### A target band gap among crystals of three elements

Let's find which of 13 crystals of three elements reaches a band gap of 5.34 eV, within 0.20 eV. The band gap of each candidate comes from PBE in VASP 6.6.1, one at a time. One thing to keep in mind: the structures were relaxed beforehand with a different method, r2SCAN. For each candidate the mean atomic mass is already available, as listed below.

```
candidate  structure  mean atomic mass (u)
MgCd2Se3      Cmc2_1                 81.01
GaCuS2         I-42d                 49.35
In2PN            R3m                 68.66
GaAlN2         P-4m2                 31.18
ZrHfO4          Pmmn                 55.62
Na3YCl6          R-3                 37.06
K2TiF6         P-3m1                 26.67
In2SbP          P3m1                 95.59
ZnIn2Se4       I-42m                 87.27
CaWO4         I4_1/a                 47.99
Li3TaO4       Pmn2_1                 33.22
ScIn3N4           Pc                 55.68
RbKBa6         P-6m2                118.57
```

We can lean on what is known for crystals of three elements. There, those with a higher mean atomic mass have mostly shown a smaller band gap, and this guides the choice.

1. Let's begin with ZrHfO4. Its band gap is 4.24 eV.
2. The result is below the target, so we pick a crystal with a lower mean atomic mass, namely Na3YCl6 at 37.06 u, and get 5.30 eV.

That meets the target of 5.34 eV within the tolerance, so this crystal is the answer. The search took two runs.